# Finding the biaxial strain in the (100) plane that gives NbW2Si3Ge3 (I4mm) a target mean nearest-neighbour distance

Calculations with PBEsol in SIESTA are used to find the biaxial strain in the (100) plane at which NbW2Si3Ge3 (I4mm) has a mean nearest-neighbour distance of 2.6372 Å, within 0.0030 Å. The workflow accepts -2, -1, 0, +1 and +2 % as settings and no others.

A first calculation at +2 % gives 2.6775 Å.
The result is too high, and because stretching a crystal usually moves its atoms apart, the search moves to +1 %. This run gives 2.6675 Å.
The last two runs define a straight line that meets the target at about -2.0 %. The nearest possible setting, -2 %, yields 2.6269 Å.
Drawing a straight line through the last two results puts the target near -1.2 %. The next run uses -1 % and gives 2.6442 Å.
Between -2 % and -1 % the result passes the target of 2.6372 Å, but both values stay outside the tolerance and no further setting is available. The best result is 2.6442 Å, at -1 %. A straight line through the two results reaches the target at about -1.4 %.